Among 10 crystals that contain tin, is there one whose band gap comes to 1.27 eV, within 0.10 eV? The band gap of each candidate is worked out in turn, using HSE06 in PySCF. Each structure had first been relaxed with PBEsol, a separate method from that used for the calculations themselves.

What we do know beforehand is the mean atomic mass of every candidate, as follows.

```
candidate	structure	mean atomic mass (u)
SiGe4Sn	Imm2	73
CdSnP2	I-42d	73
SnSiO4	Cmmm	35
GeSnO3	Amm2	48
TiPdSn	half-Heusler	91
CaSnTe2	P4/mmm	103
SnNF	half-Heusler	51
SiSnS4	I-4	46
ZrPdSn	half-Heusler	105
HfPdSn	half-Heusler	135
```

Among crystals that contain tin, a higher mean atomic mass has usually gone together with a smaller band gap. That pattern steers the search.

For CaSnTe2, the first crystal calculated, the band gap is 0.25 eV. Too low, so we turn to a lower mean atomic mass, choosing SiGe4Sn (73 u), which gives 0.55 eV. That is too low, so the next candidate should have a lower mean atomic mass: SnNF, with 51 u. It gives 1.30 eV. With that result, the search has found its crystal, after three runs.